This entry searches 10 crystals of two elements for a volume per atom of 30.82 Å³ within 0.80 Å³, calculating one candidate at a time by r2SCAN in VASP 6.6.1.

I list the candidates with their mean atomic mass, which is known in advance.

```
candidate,structure,mean atomic mass (u)
PdP2,Pa-3,56.12
VN,rock salt,32.47
In3Ni2,P-3m1,92.37
PbBi5,P-62m,208.68
V2Ga,I4/mmm,57.20
ZrB2,P6/mmm,37.61
SiPb2,Imm2,147.49
TaRh3,Cu3Au type,122.42
PtBi2,P31m,204.35
Nb2C,CdI2 type,65.94
```

In earlier results for crystals of two elements, crystals with a higher mean atomic mass mostly had a larger volume per atom. I rely on this when picking the next candidate.

The first candidate is In3Ni2, and its volume per atom comes out as 17.63 Å³.

Since the result lies below the target, I choose a candidate with a higher mean atomic mass. It is PtBi2 (204.35 u), and the result is 26.81 Å³.

Too low. I therefore pick PbBi5, whose mean atomic mass is higher at 208.68 u, and obtain 31.17 Å³.

The search is complete after three runs, since this is the crystal sought.